The lattice parameter a of LiCuCl2 (R-3m) should reach 3.446 Å within 0.009 Å. The pressure is varied to find the point. Method: r2SCAN+D3(BJ), program: the unnamed code. The available settings are 0, 3, 6, 9 and 12 GPa. No others can be run.

First setting 3 GPa. The value comes out as 3.534 Å.

The value so far is too high. It is known that pressure usually shortens the lattice parameters. So the next setting is 9 GPa. It gives 3.443 Å.

The value is within the tolerance. The target was 3.446 Å. Runs made: two runs.

Exactly 3.446 Å corresponds to about 8.80 GPa, interpolated between runs.